The goal is the biaxial strain in the (001) plane that brings the in-plane stress of ZrHClO (Pmm2) to -1.624 GPa, with a tolerance of 0.300 GPa. The runs use PBE in VASP. Only the settings -1.6, -0.8, +0.8 and +1.6 % are available for runs.

The search begins at -1.6 %, with a result of -2.996 GPa. Because more stretching needs more tensile stress, a result that is too low points to -0.8 % as the next setting. That run gives -1.487 GPa. That is within the tolerance, which ends the search after two runs. By interpolation, the runs give about -0.873 % as the setting for exactly -1.624 GPa.